Which of 13 crystals of space group P6/mmm has a basal-plane product of resistivity and mean free path of 16.51 ×10⁻¹⁶ Ω m², within 0.50 ×10⁻¹⁶ Ω m²? The basal-plane product of resistivity and mean free path is calculated for one candidate at a time with r2SCAN in the unnamed plane-wave code.

Before choosing, we collect what is already known. Earlier calculations provide the volume per atom for each candidate:

```json
[
  {"candidate": "SrGa2Pt3", "volume per atom (Å³)": 18.36},
  {"candidate": "NbP2", "volume per atom (Å³)": 14.77},
  {"candidate": "In2Ni3Sn", "volume per atom (Å³)": 16.97},
  {"candidate": "VB2", "volume per atom (Å³)": 7.75},
  {"candidate": "TaC2", "volume per atom (Å³)": 9.14},
  {"candidate": "ScB2", "volume per atom (Å³)": 10.05},
  {"candidate": "TaB2", "volume per atom (Å³)": 9.11},
  {"candidate": "LaCu2", "volume per atom (Å³)": 20.62},
  {"candidate": "AlB2", "volume per atom (Å³)": 8.45},
  {"candidate": "SrGa2Ag3", "volume per atom (Å³)": 20.85},
  {"candidate": "NbB2", "volume per atom (Å³)": 9.23},
  {"candidate": "NbAl2", "volume per atom (Å³)": 16.17},
  {"candidate": "Ni3Sn2Sb", "volume per atom (Å³)": 17.13}
]
```

For crystals of space group P6/mmm, earlier results give a useful rule: when the volume per atom is larger, the basal-plane product of resistivity and mean free path is mostly larger too. The choice below follows this rule. The first candidate is TaB2. Its basal-plane product of resistivity and mean free path comes out as 5.83 ×10⁻¹⁶ Ω m². The result is below the target. The next choice is a crystal with a larger volume per atom: NbP2, at 14.77 Å³. It gives 6.46 ×10⁻¹⁶ Ω m². Too low. Following the rule of thumb, we pick LaCu2, with a larger volume per atom of 20.62 Å³. The result is 9.97 ×10⁻¹⁶ Ω m². To raise the result, we choose a larger volume per atom. The candidate SrGa2Ag3 (20.85 Å³) gives 16.41 ×10⁻¹⁶ Ω m². The value is within the tolerance. This crystal is therefore the one sought, and the search ends after four runs.